# MoSi2 (I4/mmm): search over pressure for a target transverse speed of sound

The question was at which pressure the transverse speed of sound of MoSi2 (I4/mmm) came to 5.112 km/s, within 0.020 km/s. This was answered by PET-OMAD-S calculations in UPET 0.3.1. Only the settings 0, 5, 10 and 15 GPa were available for runs.

Run 1 was made at 0 GPa and gave 5.003 km/s. The first run had used a setting at one end of the range, and its result was too low. Only settings on one side were left, so 10 GPa came next. It gave 5.211 km/s. The last two results, joined by a straight line, put the target near 5.2 GPa. The next run was at 5 GPa, the closest available, and gave 5.110 km/s. That met the target within the tolerance. The search was closed after three runs.

All runs described above are listed below in the order they were made.

| pressure (GPa) | transverse speed of sound (km/s) |
|---|---|
| 0 | 5.003 |
| 10 | 5.211 |
| 5 | 5.110 |